Calculations with LDA in CP2K are used to track down the thickness of a film with (110) faces at which the minimum direct gap of InAs (zinc blende) comes to 0.800 eV, allowing a margin of 0.007 eV. The structures themselves were not optimized in this step but had already been relaxed with PBEsol. Because runs can only be performed at 6.5, 8.6, 10.8 and 12.9 Å, the question comes down to choosing among these settings.

To begin with, a run at 10.8 Å gives 0.577 eV. Too low, then. With just one result there is no telling which way to turn, so the search tries 8.6 Å next and obtains 0.799 eV. This result is close enough to the target of 0.800 eV, and the search stops.